Screening crystals of two elements for a chosen volume per atom

The question is which of 16 crystals of two elements has a volume per atom of 41.4 Å³, within 1.0 Å³. The volume per atom is calculated with PBE in the unnamed code, one candidate at a time.

The mean atomic mass of each candidate is already known and is listed below.

\begin{tabular}{lrr}
\hline
candidate & structure & mean atomic mass (u) \\
\hline
ZrO2 & Pbcm & 41.1 \\
CsBr2 & P4/nmm & 97.6 \\
BaTe & rock salt & 132.5 \\
Ti3Se & Cu3Au type & 55.6 \\
Ba2Ca & P6/mmm & 104.9 \\
BI & P6/mmm & 68.9 \\
K3Pd & P6\_3/mmc & 55.9 \\
TiO3 & P6\_3/mmc & 24.0 \\
Rh3Os5 & Fmm2 & 157.5 \\
CoSn & zinc blende & 88.8 \\
Mn3Cr & Fm-3m & 54.2 \\
Al2O3 & R-3 & 20.4 \\
Sr2V & P-3m1 & 75.4 \\
NbAu & P6/mmm & 144.9 \\
PtF & Cmcm & 107.0 \\
HfB4 & P6/mmm & 44.3 \\
\hline
\end{tabular}

Since earlier results for crystals of two elements mostly pair a higher mean atomic mass with a larger volume per atom, the search is steered accordingly.

The search starts with BaTe, which gives 44.1 Å³. Since the result is too high, Ba2Ca is taken next, with its lower mean atomic mass of 104.9 u. It gives 54.9 Å³. Contrary to the rule of thumb, Ba2Ca lies further from the target, which shows that the mean atomic mass does not decide alone. The search continues. Since the result lies above the target, the next candidate should have a lower mean atomic mass. The choice is Sr2V (75.4 u), giving 39.7 Å³. Since the result is too low, CoSn is taken next, with its higher mean atomic mass of 88.8 u. It gives 23.5 Å³. The rule of thumb fails for CoSn, whose result moved away from the target, so more than the mean atomic mass is at work. The search goes on. Since the result is too low, CsBr2 is taken next, with its higher mean atomic mass of 97.6 u. It gives 41.7 Å³. At 41.7 Å³, CsBr2 meets the target, after five runs in all.